Finding the thickness of a film with (001) faces that gives SnF2 (P4_12_12) a target minimum direct gap

Which thickness of a film with (001) faces brings the minimum direct gap of SnF2 (P4_12_12) to 3.07 eV, within 0.03 eV? PBE calculations in GPAW give the answer. We can run at 6.4, 10.7, 15 and 19.3 Å only.

A first run at 10.7 Å yields 3.27 eV. Too high. One run gives no direction, so the second is at 15 Å, giving 3.38 eV.

Wrong direction. Next is 6.4 Å, on the other side, which gives 3.07 eV. The target, 3.07 eV, is reached within tolerance, so the search ends here after three runs.